### Dependence of the volume per atom of TaNbP4 (Cm) on strain along [100] under uniaxial stress

For TaNbP4 (Cm), the strain along [100] under uniaxial stress yielding a volume per atom of 16.141 Å³ to within 0.010 Å³ is sought. PET-MAD-S 1.6 calculations with UPET 0.3.1 are used for this purpose. No settings other than 0, +1.2, +2.4 and +3.6 % were available for the calculations.

The first run, at 0 %, gives 16.053 Å³. The value obtained so far was too low. Since stretching a crystal usually gives it more volume, the search was moved to +2.4 %, where 16.239 Å³ was obtained.

A linear estimate from the last two runs places the target near +1.1 %, so the closest available setting, +1.2 %, is used next and yields 16.148 Å³. With this value, the target of 16.141 Å³ is reached within the tolerance after three runs, and the search was stopped.